Finding the share of Y replaced by Pb that gives YS (rock salt) the volume per atom we want

Here we're looking for the share of Y replaced by Pb that gives YS (rock salt) a volume per atom of 23.976 Å³, within 0.300 Å³. The calculations are done with LDA in Quantum ESPRESSO 7.5. The runs are limited to 0, 25, 50, 75 and 100 %, with nothing in between.

At 25 %, the result is 21.102 Å³.

The value is below the target, but one run doesn't tell us which way to move. At 75 % we get 23.863 Å³. So we're within the tolerance, and that ends the search.